# Locating a required density among crystals of space group Cmc2_1

Among 12 crystals of space group Cmc2_1, we seek a density of 5.0 g/cm³, within 0.2 g/cm³. Each trial is one PBE calculation in VASP.

The candidates, with their known mean atomic mass:

| candidate | mean atomic mass (u) |
|---|---|
| TaGaO4 | 52.4 |
| SrMgH4 | 19.3 |
| Sr2YInTe5 | 113.0 |
| ScAl2N3 | 23.5 |
| Cs2S3 | 72.4 |
| Zr3N2O3 | 43.7 |
| BaCuF4 | 46.1 |
| Al2BN3 | 17.8 |
| Cs2TeSe2 | 110.3 |
| Al2GaP3 | 36.1 |
| MgCu2O3 | 33.2 |
| PdBi | 157.7 |

Use the trend found earlier for crystals of space group Cmc2_1: a higher mean atomic mass mostly means a higher density.

Calculating TaGaO4 first yields a density of 6.7 g/cm³. The result is above the target, so we move to a lower mean atomic mass and take SrMgH4, at 19.3 u. Result: 2.6 g/cm³. The last two results, on a straight line, meet the target at a mean atomic mass of about 38.7 u. Nearest among those left: Al2GaP3, 36.1 u, giving 2.9 g/cm³. This is too low, so a crystal with a higher mean atomic mass comes next: BaCuF4, with a mean atomic mass of 46.1 u. It gives 5.0 g/cm³. Its value matches 5.0 g/cm³ within the tolerance, so this is the crystal looked for.